This section asks which of 12 crystals that contain niobium reaches a density of states near the Fermi level of 0.64 states/eV per atom, to within 0.04 states/eV per atom. Candidates are calculated one by one with mBEEF in VASP. The table below lists the volume per atom for each candidate. The values come from earlier calculations.

```
candidate  structure  volume per atom (Å³)
TaNbW2       Heusler                 16.24
NbAu3         P4/mmm                 16.93
TiNbMo2        F-43m                 15.90
Nb6AlIn         Pm-3                 17.65
Nb6AlPb         Pm-3                 17.88
NbMo3           Immm                 15.85
NbMo            Cmmm                 16.30
ZrNbWC3         P3m1                 11.25
TaNb6         I4/mmm                 17.49
Nb4MoC2N3      P-6m2                 10.71
TaNb4C2N3      P-6m2                 10.92
Nb4WC2N3       P-6m2                 10.71
```

The choice of candidates rests on earlier results for crystals that contain niobium. In these, the density of states near the Fermi level is mostly higher where the volume per atom is larger.

Beginning with ZrNbWC3, the calculated density of states near the Fermi level is 0.34 states/eV per atom.

Since the result is too low, NbMo3 is chosen next for its larger volume per atom of 15.85 Å³. It yields 0.49 states/eV per atom.

Being below the target, this calls for a candidate with a larger volume per atom. TaNb6, at 17.49 Å³, gives 1.48 states/eV per atom.

A straight line through the last two points indicates a volume per atom of about 16.10 Å³, and TaNbW2, whose volume per atom of 16.24 Å³ is the nearest among the rest, returns 0.62 states/eV per atom.

The target was 0.64 states/eV per atom, and this result lies within the tolerance. This crystal is therefore the one that was sought.